Among 13 point defects in crystals that contain zinc, we look for one with a maximum gap near the Fermi level of 0.980 eV, within 0.100 eV. Each candidate is calculated in turn, using PBEsol in the unnamed code.

From earlier calculations, the candidates have these values of distance to the site's neighbours:

```
candidate,crystal structure,defect,mean distance to neighbours (Å)
Zn3HgS4,Pm,"P-doped, +2% biaxial strain in the (010) plane, cell of 32 atoms",2.312
CaZnO2,P3m1,"Ag-doped, cell of 48 atoms",2.218
ZnCdTe2,Cm,"Al-doped, cell of 32 atoms",2.668
BaZn2O3,Immm,25% In,2.197
ZnCd5Hg2Se8,Cm,12.5% I,3.039
ZnAlGaO4,Imma,"In-doped, cell of 28 atoms",2.081
ZnSnO3,R-3,"Ta-doped, cell of 40 atoms",2.008
Mg5Zn2O7,C2/m,"Al-doped, cell of 42 atoms",1.975
ZnSnP2,I-42d,25% In,2.542
Zn2SeS,Pmn2_1,"Br-doped, cell of 32 atoms",2.654
ZnCd5Se2S4,Cm,"Cl-doped, cell of 24 atoms",2.728
MgZnSiO4,Imma,"Al-doped, cell of 56 atoms",1.943
ScZnInO4,R3m,"Sn-doped, cell of 28 atoms",2.158
```

Earlier results for point defects in crystals that contain zinc show that those with a larger distance to the site's neighbours mostly have a smaller maximum gap near the Fermi level. This guides the choice of the next candidate.

For the first candidate, Ta-doped ZnSnO3, the calculation gives 1.538 eV.

Too high. The next candidate, Ag-doped CaZnO2, has a larger distance to the site's neighbours (2.218 Å) and gives 1.213 eV.

A linear estimate based on the last two results suggests a distance to the site's neighbours of about 2.369 Å. We therefore calculate P-doped Zn3HgS4, whose distance to the site's neighbours of 2.312 Å is the nearest remaining, and find 0.938 eV.

That matches 0.980 eV within the tolerance, so this crystal is the one sought, found after three runs.